### Tuning the band gap of WO3 (ReO3 type) by strain along [001] under uniaxial stress

The question here concerns WO3 (ReO3 type): for what strain along [001] under uniaxial stress is its band gap equal to 0.444 eV, within 0.005 eV? I address it with vdW-DF-cx, as implemented in SIESTA. Calculations are available only at the following settings: -4.5, -3, -1.5 and 0 %.

The run at -4.5 %, with which I began, gives 0.348 eV. I began at one end of the range of settings, and the result there was too low. All remaining candidates lie on the opposite side, so the second run uses -3 %. It gives 0.380 eV.

On a linear estimate from the last two runs, the target lies at about 0.0 %. The next run was therefore at 0 %, which is as close as the settings allow, and it gives 0.441 eV. This lies within the tolerance of the target, so I end the search here, after three runs.